The question here is which of 11 crystals that contain beryllium has an effective electron mass of 0.273 mₑ, within 0.010 mₑ. I calculated the effective electron mass for one candidate at a time with LDA in GPAW. I took the structures from an earlier relaxation with PBEsol.

For each candidate, the minimum direct gap was already available from earlier calculations. These values are as follows.

| candidate | structure | minimum direct gap (eV) |
|---|---|---|
| ZnBeCdTe3 | P3m1 | 1.05 |
| Zn2Be2SeS3 | P3m1 | 2.78 |
| ZnBeS2 | P-4m2 | 3.18 |
| BeSO4 | I-4 | 7.07 |
| ZnBeCd2Se4 | Pmm2 | 0.96 |
| ZnBeHgTe3 | P3m1 | 0.41 |
| Be3Cd3SeS5 | P3m1 | 1.47 |
| LiBeP | P4/nmm | 1.69 |
| Zn2BeHgTe4 | C2 | 0.87 |
| BeCd2PbSe4 | Pmm2 | 1.00 |
| Be3CdTe4 | Cm | 1.75 |

The choice was guided by earlier results for crystals that contain beryllium, in which a larger minimum direct gap mostly came with a larger effective electron mass.

A first calculation for BeSO4 gave 0.531 mₑ.

To bring the value down, I chose Zn2Be2SeS3, whose minimum direct gap is smaller at 2.78 eV. Its result was 0.236 mₑ.

I estimated the required minimum direct gap at about 3.32 eV with a straight line through the last two points. ZnBeS2, at 3.18 eV, was the closest match left and gave 0.375 mₑ.

I found no crystal that meets the target of 0.273 mₑ. Judging by the values obtained and by the rule used to choose candidates, the sought crystal would have a minimum direct gap from 2.78 eV to 3.18 eV. None of the candidates not yet computed lies in this interval. Of those computed, Zn2Be2SeS3 came closest, with 0.236 mₑ.